Calculations with SevenNet-l3i5 in SevenNet are used to establish the strain along [001] under uniaxial stress that gives Al3GaO6 (Cm) a mean nearest-neighbour distance of 1.8161 Å, to within 0.0005 Å. No settings other than -0.8, 0, +0.8 and +1.6 % are available for runs.

At 0 %, a value of 1.8121 Å is obtained. So far the value is too low. It is known that stretching a crystal usually moves its atoms apart, and the search is therefore moved to +0.8 %, where 1.8158 Å results. The tolerance is met, and no further runs are needed. In all, two runs were made.